# The density of crystals that contain tantalum: a search for a given value

Among 16 crystals that contain tantalum, a crystal with a density of 5.737 g/cm³ within 0.100 g/cm³ is sought. The candidates are calculated one after another with PBE+D3(BJ) in VASP.

Known values of the mean atomic mass for the candidates are collected in the following table.

| candidate | structure | mean atomic mass (u) |
|---|---|---|
| TaMoS4 | C2/m | 68 |
| TaMo3S8 | Pmm2 | 60 |
| Ta4Se5S3 | Pm | 101 |
| Ta2TeSe2S | P3m1 | 113 |
| TaWMo2Se8 | P-6m2 | 99 |
| Ta2W2Te3Se5 | P3m1 | 126 |
| TaNbTe4 | P-3m1 | 131 |
| TaMoN2Cl2 | P-6m2 | 63 |
| TaWTe3Se | P3m1 | 138 |
| Ta2SeO3 | P3m1 | 81 |
| HfTaPtSe6 | Cm | 114 |
| TaSbS4 | P3m1 | 72 |
| TaSbSe2S2 | P-6m2 | 87 |
| Ta2PdSe2S4 | Cm | 84 |
| ScTaBi2Cl2 | P2/m | 119 |
| TaMoTe2S2 | P3m1 | 99 |

The choice of candidates was guided by earlier results for crystals that contain tantalum, according to which those with a higher mean atomic mass mostly show a higher density.

The search is begun with ScTaBi2Cl2, giving 8.210 g/cm³. The value is too high, and TaSbS4, having a lower mean atomic mass of 72 u, is therefore examined. It gives 5.722 g/cm³. This crystal is therefore the one that was sought, and the search was concluded after two runs.